Screening of crystals that contain selenium for a given formation energy

Among 9 crystals that contain selenium, a crystal with a formation energy of -0.7281 eV/atom, within 0.0200 eV/atom, is sought. Candidates are calculated one after another with PET-OMAD-S, using UPET.

The table below gives the known mean atomic mass of every candidate.

| candidate | structure | mean atomic mass (u) |
|---|---|---|
| Bi4Te3Se3 | Pm | 146 |
| Cd2SeS | R-3m | 84 |
| Na3PSe4 | I-43m | 52 |
| Sn4TeSeS2 | Cmmm | 93 |
| Mg2Cd4Se5S | P3m1 | 77 |
| TaNbCu6Se8 | P-42m | 80 |
| Ge4TeSeS2 | Pmmm | 70 |
| Cd5PbSe6 | P-3m1 | 104 |
| BeHg4Te4Se | R3m | 140 |

Earlier results for crystals that contain selenium show that those with a higher mean atomic mass mostly have a higher formation energy. This guides the choice of candidates. The first calculation concerns BeHg4Te4Se. Its formation energy comes out at -0.1397 eV/atom. Because the result lies above the target, the choice falls on a crystal with a lower mean atomic mass, namely Ge4TeSeS2 (70 u). The calculated value is -0.1632 eV/atom. To bring the result down, a candidate with a lower mean atomic mass is needed. The next calculation is for Na3PSe4, with a mean atomic mass of 52 u, and gives -0.7416 eV/atom. The crystal thus meets the target of -0.7281 eV/atom, and the search concludes.